Selection of a crystal with a target maximum zone-centre phonon frequency without LO shift from crystals that contain calcium

A maximum zone-centre phonon frequency without LO shift of 581.33 cm⁻¹, within 20.00 cm⁻¹, was sought among 14 crystals that contain calcium by calculating one candidate at a time with MACE-MPA-0 in MACE 0.3.16. Earlier calculations have provided the bulk modulus for each candidate. These values are given below.

```
candidate    structure  bulk modulus (GPa)
CaLu2S4         spinel                  60
CaCuO2          P4/mmm                 126
Ca3SiO           Pm-3m                  56
CaTiAl2O6       P4/mmm                 187
CaLi4ZnSn2        R-3m                  27
SrCa2BiP        P4/mmm                  30
CaCu3Os4O12       Im-3                 218
CaSi2Ge2         P-3m1                  56
SrCaPt3O8          R3m                 112
Ca2MgZn2O5         R3m                  90
CaTi2SnO6         Amm2                  77
CaLa2TiO6       P2_1/c                 139
CaZn5O6           P3m1                 112
Ca2GeO4         P2_1/c                  71
```

The selection was guided by earlier results for crystals that contain calcium, in which a higher bulk modulus is mostly accompanied by a higher maximum zone-centre phonon frequency without LO shift.

1. A value of 559.72 cm⁻¹ was obtained for the first candidate, SrCaPt3O8.
2. This result is too low, so a candidate with a higher bulk modulus was taken next: CaLa2TiO6, with a bulk modulus of 139 GPa. It gave 638.26 cm⁻¹.
3. A crystal with a lower bulk modulus was needed after this high value, and CaCuO2, at 126 GPa, was calculated, giving 564.52 cm⁻¹.

The search was accordingly concluded, this crystal being the one that was looked for.